Which pressure brings Ge2SiN4 (P2_1/m) to the target mean nearest-neighbour distance?

This part looks for the pressure that gives Ge2SiN4 (P2_1/m) a mean nearest-neighbour distance of 1.7533 Å, within 0.0020 Å. All runs use PBEsol in VASP 6.6.1. The settings we can compute are limited to 0, 4, 8 and 12 GPa.

The first run, at 0 GPa, gives 1.7772 Å.

With the value too high at this point, the physics helps: pressure usually brings the atoms closer together. Following that, the next setting is 8 GPa, which gave 1.7581 Å.

The direction was right, the distance too short. A run further along at 12 GPa gives 1.7496 Å.

This one does not resolve. The target, 1.7533 Å, falls between the results for the neighbouring settings 8 GPa and 12 GPa, and both are outside the tolerance. 12 GPa is the closer of the two, giving 1.7496 Å. A straight-line estimate places the target at about 10.3 GPa.